### Screening point defects in crystals that contain zirconium for a target defect formation energy

Which of 12 point defects in crystals that contain zirconium has a defect formation energy of 2.87 eV, within 0.30 eV? The defect formation energy is calculated with LDA in CP2K 2026.2, one candidate at a time. Known maximum shift of a host atom of the candidates, from earlier calculations, is listed below.

| candidate | crystal structure | defect | max. shift of a host atom (Å) |
|---|---|---|---|
| ZrSn3O8 | Immm | O vacancy (site 1 of 3), cell of 23 atoms | 0.169 |
| Zr6Al2Fe | P-62m | Al-on-Zr antisite (14-fold site), cell of 27 atoms | 0.051 |
| ZrTiSi4 | Amm2 | Zr-on-Ti antisite, cell of 30 atoms | 0.068 |
| ZrGeSb | P4/nmm | Zr vacancy, cell of 23 atoms | 0.188 |
| ZrTiO4 | Pmc2_1 | O vacancy (next to 1 Ti and 2 Zr), cell of 23 atoms | 0.631 |
| ZrTi3Si8 | C222 | Si-on-Ti antisite (site 1 of 2), cell of 24 atoms | 0.200 |
| ZrMoTe2Se2 | Pm | Se vacancy (site 2 of 2), cell of 23 atoms | 0.371 |
| ZrSi2Ge2SnN8 | Pm | Si-on-Ge antisite (site 2 of 2), cell of 28 atoms | 0.097 |
| ZrTiSe2S2 | P-3m1 | S vacancy, cell of 23 atoms | 0.253 |
| ZrTiSe4 | P2/m | Zr vacancy, cell of 23 atoms | 0.434 |
| Zr4Co7Ge6 | Im-3m | Zr vacancy, cell of 33 atoms | 0.161 |
| ZrSe2 | CdI2 type | Se-on-Zr antisite, cell of 27 atoms | 0.056 |

Guide for point defects in crystals that contain zirconium, from earlier results: a larger maximum shift of a host atom mostly comes with a higher defect formation energy. The Si-on-Ge antisite in ZrSi2Ge2SnN8 is run first and yields -2.15 eV. Too low, so next is the Zr vacancy in ZrTiSe4, with its larger maximum shift of a host atom (0.434 Å). It comes out at 6.27 eV. A linear estimate gives a maximum shift of a host atom of about 0.298 Å. The closest remaining candidate is the S vacancy in ZrTiSe2S2, at 0.253 Å, with 2.88 eV. This crystal is the one looked for, found after three runs.